**Finding the biaxial strain in the (0001) plane that gives AlGaInP3 (P3m1) a target band gap**

This search asks at which biaxial strain in the (0001) plane the band gap of AlGaInP3 (P3m1) reaches 1.06 eV, within 0.01 eV. PBE calculations in ABINIT answer it. The calculations start from structures already relaxed with PBEsol. Runs exist only at the following settings: 0, +1, +2 and +3 %.

We start at 0 % and obtain 1.14 eV. A value that is too high at the outermost setting leaves only one direction open. The search therefore tries +2 % next and obtains 0.97 eV. Drawing a straight line through the last two results, we expect the target at about +0.9 %. The run at +1 %, the nearest option, yields 1.06 eV. This value falls within the tolerance of the target, so the search ends here after three runs.